# Finding the pressure that gives Ba2TaBiO6 (P4/mmm) a chosen lattice parameter a

Let's find the pressure at which the lattice parameter a of Ba2TaBiO6 (P4/mmm) hits 4.16 Å, within 0.01 Å. We use VASP with TPSS for each run. The settings we can run are 0, 4, 8 and 16 GPa, and those are the only ones available to us.

At 0 GPa, our first calculation comes out at 4.31 Å. The result is too high. It helps to recall that pressure usually shortens the lattice parameters. Following that, we try 8 GPa, which gives 4.23 Å.

From the last two runs, a linear estimate says about 15.0 GPa. We go to 16 GPa, as close as we can get, and the result is 4.17 Å. Close enough, so no further runs are needed.